## Which of the crystals that contain arsenic meets a volume per atom target

One candidate at a time, the volume per atom is calculated with r2SCAN in VASP 6.6.1 until one of 15 crystals that contain arsenic gives 21.059 Å³ within 0.600 Å³.

Known in advance for all candidates: the mean atomic mass.

\begin{tabular}{lrr}
\hline
candidate & structure & mean atomic mass (u) \\
\hline
NbAsP & C2/m & 66.3 \\
Be6BiAsP2 & Fmm2 & 40.0 \\
MoSiAs & P4/nmm & 66.3 \\
Al6Sb4AsP & Pm & 62.9 \\
SiSnAs2 & I-42d & 74.2 \\
Na6Mn2AsPC2O14 & Pm & 23.1 \\
SrCo2As2 & I4/mmm & 71.1 \\
MgIn2SnAs4 & P1 & 84.0 \\
LaRh2As2 & P4/nmm & 98.9 \\
Ga2B3AsN4 & Imm2 & 30.3 \\
In6SbAsP4 & Pm & 84.1 \\
Al4As2PN & I-4 & 37.8 \\
NaCuAs & P6\_3/mmc & 53.8 \\
BeCdGe2As4 & I-4 & 70.8 \\
Al4In2Sb3As3 & Cm & 77.3 \\
\hline
\end{tabular}

The choice of candidate relies on earlier results for crystals that contain arsenic, in which a higher mean atomic mass mostly came with a larger volume per atom.

1. The first candidate, Be6BiAsP2, gives 15.105 Å³.
2. Being below the target, this result points to a crystal with a higher mean atomic mass. Al6Sb4AsP, whose mean atomic mass is 62.9 u, gives 26.710 Å³.
3. The last two results, joined by a straight line, place the target near a mean atomic mass of 51.7 u. Of the remaining candidates, NaCuAs (53.8 u) is closest. Result 20.140 Å³.

End of search, three runs in total. By the results and the rule used to choose candidates, the mean atomic mass sought lies between 53.8 u and 62.9 u. No untried candidate has a mean atomic mass in this window. Closest: NaCuAs, with 20.140 Å³.